# Targeting a given density within crystals of space group C2

The candidates are 13 crystals of space group C2, and the target is a density of 4.696 g/cm³, within 0.100 g/cm³. Calculations with PBEsol in VASP treat them one at a time.

The table gives the known mean atomic mass of every candidate.

| candidate | mean atomic mass (u) |
|---|---|
| TaNb2CN2 | 68 |
| ZrSi2Ge3N8 | 34 |
| In2Au2Te3O3 | 105 |
| Al6SbAs2P3 | 44 |
| In2Au2Se3O3 | 91 |
| Ge3SnO7 | 41 |
| AlGaCu2Se2S2 | 56 |
| HfTiSe2S2 | 75 |
| In2Au2S3O3 | 77 |
| Ga2Cu2TeS3 | 61 |
| Zr2Hf3Ti2Si5 | 80 |
| Cd2Sn2BiSb3 | 130 |
| Lu3Y3Ta2O14 | 63 |

Among crystals of space group C2, a higher mean atomic mass mostly goes with a higher density, according to earlier results. The search uses this trend to pick the next candidate. The search opens with In2Au2S3O3, at 7.233 g/cm³. The value is too high, which points to a lower mean atomic mass. The next candidate, Al6SbAs2P3 at 44 u, gives 3.227 g/cm³. Joining the last two points by a straight line gives about 56 u as the mean atomic mass for the target. Among those left, AlGaCu2Se2S2 at 56 u is nearest, with a result of 4.689 g/cm³. This crystal meets the target of 4.696 g/cm³, so the search ends after three runs.